**Strain along [11-20] under uniaxial stress needed for the target density of TiCrC2 (R-3m)**

Goal: the strain along [11-20] under uniaxial stress at which the density of TiCrC2 (R-3m) reaches 5.745 g/cm³, within 0.004 g/cm³. Calculations with MACE-MPA-0 in MACE 0.3.16 answer this. Calculations can be run at 0, +1, +2 and +3 % and at no other settings.

The first result, at 0 %, is 5.774 g/cm³. So far the result is too high, and stretching a crystal usually lowers its density. The search therefore moves to +1 %, giving 5.745 g/cm³. This is close enough to the target, and the search ends after two runs.